At which share of P replaced by As does the density of states near the Fermi level of MoP2 (C2/m) reach 0.328 states/eV per atom, within 0.001 states/eV per atom? We answer this with revPBE calculations in PySCF 2.15.1. The structures used here were obtained from an earlier relaxation with PBEsol. Calculations are available only at 0, 25, 50, 75 and 100 %.

The search begins at 100 %, with a result of 0.391 states/eV per atom. The first run used a setting at one end of the available range and gave a value above the target, so only settings on one side remain. The next run, at 75 %, gives 0.346 states/eV per atom.

Right direction, insufficient step: we continue to 50 % and obtain 0.328 states/eV per atom. The search is complete after three runs, since this value matches the target within the tolerance.